We calculate the density of Sb2Te3 (R-3m) with PET-MAD-S 1.6+D3(BJ) in UPET at several values of the biaxial strain in the (0001) plane until it equals 6.27 g/cm³ within 0.01 g/cm³. Runs are possible only at -0.5, 0, +0.5 and +1 %.

Start at +0.5 %, which gives 6.30 g/cm³.

Stretching a crystal usually lowers its density. With the value too high, the search moves to +1 %, which gives 6.27 g/cm³.

This is within the tolerance of the target, so the search ends.